# Crystals with the rock-salt structure: search for a given minimum direct gap

To find which of 12 crystals with the rock-salt structure reaches a minimum direct gap of 2.63 eV within 0.20 eV, we ran rSCAN calculations in Quantum ESPRESSO, one candidate at a time. The structures used here had been relaxed beforehand with r2SCAN.

The candidates and their already known mean atomic masses were as follows.

```
candidate  mean atomic mass (u)
NaCl                       29.2
AgCl                       71.7
BaS                        84.7
AgBr                       93.9
LiCl                       21.2
KCl                        37.3
CsF                        76.0
CaS                        36.1
RbCl                       60.5
LiF                        13.0
CsCl                       84.2
MgO                        20.2
```

For crystals with the rock-salt structure, earlier results indicated that the minimum direct gap is mostly smaller where the mean atomic mass is higher. The choice was guided by this.

A first calculation for LiF gave 10.39 eV.

This was too high, so a crystal with a higher mean atomic mass came next: BaS, whose mean atomic mass is 84.7 u. It gave 2.68 eV.

So this was the crystal in question, found after two runs.